Using ABINIT 10.8.3 with G0W0@PBE, we search for the pressure giving NaI (rock salt) a band gap of 5.638 eV, within 0.009 eV. Geometries were relaxed with r2SCAN before the runs reported here. We can run at 0, 0.5, 1 and 1.5 GPa only.

A first run at 0 GPa returns 5.571 eV. Because the first run already sat at one end of the range and came out too low, the search can only move to one side. With 0.5 GPa, the result is 5.640 eV. Since this falls within the tolerance, no further run is needed.